The aim is to find the biaxial strain in the (0001) plane at which the minimum optical phonon frequency of Al2PN (R3m) reaches 143 cm⁻¹, to within 2 cm⁻¹. Calculations with PET-OMat-S+D3(BJ) in UPET 0.3.1 are used for this. The available settings are limited to -2.4, -1.2, 0, +1.2 and +2.4 %.

Starting at 0 % gives 163 cm⁻¹. Too high, but a single run cannot show which way to go. A second run at -2.4 % gives 184 cm⁻¹. Drawing a straight line through the last two results gives about +2.3 %, so the next run is at +2.4 %, the nearest setting. It gives 144 cm⁻¹. That meets the target of 143 cm⁻¹ within the tolerance, and the search stops after three runs.